At which strain along [001] under uniaxial stress does the density of Ga3As2P (Cm) reach 4.846 g/cm³, within 0.005 g/cm³? Calculations with PBE+D3(BJ) in GPAW answer this. The data set covers -2.4, -1.2, 0, +1.2 and +2.4 % and no other settings.

At +2.4 %, the first run gives 4.794 g/cm³. The current value is too low. The next setting is +1.2 %, because stretching a crystal usually lowers its density. The result is 4.819 g/cm³.

By a straight line through the last two points, the target lies at about -0.1 %. Nearest setting: 0 %. Result: 4.844 g/cm³. That is within the tolerance. In total the search took three runs.